Task: find which of 15 crystals of space group R-3m has a band gap of 5.18 eV, within 0.20 eV. Band gap is calculated one candidate at a time with HSE06@PBE in GPAW. Crystal structures were relaxed beforehand with PBEsol.

The candidates, with their known mean atomic mass:

```json
[
  {"candidate": "NaLaSe2", "mean atomic mass (u)": 80.0},
  {"candidate": "LiYTe2", "mean atomic mass (u)": 87.8},
  {"candidate": "NaInSe2", "mean atomic mass (u)": 73.9},
  {"candidate": "LiLuO2", "mean atomic mass (u)": 53.5},
  {"candidate": "NaLaTe2", "mean atomic mass (u)": 104.3},
  {"candidate": "KLiSb2F12", "mean atomic mass (u)": 32.3},
  {"candidate": "KN3", "mean atomic mass (u)": 20.3},
  {"candidate": "CaCN2", "mean atomic mass (u)": 20.0},
  {"candidate": "ZrHfO4", "mean atomic mass (u)": 55.6},
  {"candidate": "Na2BrF", "mean atomic mass (u)": 36.2},
  {"candidate": "NaN3", "mean atomic mass (u)": 16.3},
  {"candidate": "K4TaInCl12", "mean atomic mass (u)": 48.8},
  {"candidate": "Al3NO3", "mean atomic mass (u)": 20.4},
  {"candidate": "SiSn", "mean atomic mass (u)": 73.4},
  {"candidate": "NaLaS2", "mean atomic mass (u)": 56.5}
]
```

Earlier results for crystals of space group R-3m show that those with a higher mean atomic mass mostly have a smaller band gap. This guides the choice of the next candidate.

Candidate one, CaCN2, yields 4.86 eV. The result is below target. Next is NaN3, with a lower mean atomic mass of 16.3 u, giving 5.30 eV. That meets the target within the tolerance. This crystal is the one sought, and the search ends here.